Using PBEsol in CP2K 2026.2, we look for the pressure that brings the density of states near the Fermi level of ReWSe3S (P3m1) to 0.574 states/eV per atom, within 0.005 states/eV per atom. Before these calculations, the structures had been relaxed with another method, PBE+D3(BJ). The set of allowed settings is limited to 0, 1, 2 and 4 GPa.

As a starting point, we take 2 GPa. The result is 0.521 states/eV per atom.

That is too low. To find out which way to move, a second run at 4 GPa is needed. It gives 0.478 states/eV per atom.

The last two runs define a straight line, which crosses the target at about −0.5 GPa. At 0 GPa, the nearest available setting, the result is 0.571 states/eV per atom.

Since this is close enough to 0.574 states/eV per atom, the search is complete.